### Searching among crystals of space group P3_121 that contain oxygen for a chosen band gap

Among 9 crystals of space group P3_121 that contain oxygen, a crystal with a band gap of 4.150 eV is sought, with a tolerance of 0.100 eV. Each candidate is calculated in turn, using PBE0@PBE in GPAW. Structural relaxation preceded these calculations and was done with PBE. The table below gives the known mean atomic mass for every candidate.

```
candidate  mean atomic mass (u)
SnO2                         50
SiO2                         20
GaAsO4                       35
ZnPbO2                       76
GeO2                         35
GaBiO4                       57
BaZnO2                       59
GaSbO4                       43
GaPO4                        27
```

For crystals of space group P3_121 that contain oxygen, earlier results link mean atomic mass and band gap. Those with a higher mean atomic mass mostly have a smaller band gap. This relation guides the choice.

1. The search starts with GaBiO4, which gives 3.102 eV.
2. Since the result is too low, GaSbO4 is chosen next for its lower mean atomic mass of 43 u. It yields 4.619 eV.
3. Line through the last two results: mean atomic mass ≈ 47 u. Nearest candidate left is SnO2 at 50 u. It gives 4.134 eV.

This crystal is therefore the one that was sought.